Using PBEsol in VASP, I looked for the biaxial strain in the (0001) plane at which the density of CaMg2Bi2 (P-3m1) equals 5.66 g/cm³ to within 0.01 g/cm³. The settings available to me were limited to -0.5, 0, +0.5 and +1 %.

My first run, at 0 %, gives 5.71 g/cm³.

So far the value was too high. It is well established that stretching a crystal usually lowers its density, so the next setting to try was +0.5 %, and it gave 5.67 g/cm³.

That result lies within the tolerance, so two runs were all it took.